This search asks which of 8 crystals of space group Pnna reaches a formation energy of −1.40 eV/atom, with a tolerance of 0.06 eV/atom. The calculations use PBE+U in VASP and treat the candidates one by one. Earlier calculations have already provided the volume per atom for every candidate, as shown in the table below.

```json
[
  {"candidate": "EuZnCl4", "volume per atom (Å³)": 26.9},
  {"candidate": "SrGdBi3", "volume per atom (Å³)": 33.8},
  {"candidate": "MnCuAgO3", "volume per atom (Å³)": 12.1},
  {"candidate": "CrCuAgO3", "volume per atom (Å³)": 11.6},
  {"candidate": "ZrVO4", "volume per atom (Å³)": 10.7},
  {"candidate": "VCuAgO3", "volume per atom (Å³)": 11.5},
  {"candidate": "CrAg2O3", "volume per atom (Å³)": 12.6},
  {"candidate": "SrEuSn3", "volume per atom (Å³)": 34.8}
]
```

Earlier work on crystals of space group Pnna shows a trend that helps here, since a larger volume per atom tends to come with a higher formation energy. Following this trend, we can pick the next candidate more sensibly.

To get started, we calculate CrAg2O3 and obtain −1.05 eV/atom. The result is too high. Following our rule, we turn to ZrVO4, which has a smaller volume per atom of 10.7 Å³, and obtain −3.17 eV/atom. A linear estimate from the last two results gives a volume per atom of about 12.3 Å³. The closest remaining candidate is MnCuAgO3, at 12.1 Å³. The result is −1.07 eV/atom. To bring the value down toward the target, we pick a crystal with a smaller volume per atom, namely VCuAgO3 with 11.5 Å³. It yields −1.38 eV/atom. With this result we have found the crystal we were after, and no further calculations are needed. In total, the search for −1.40 eV/atom took four runs.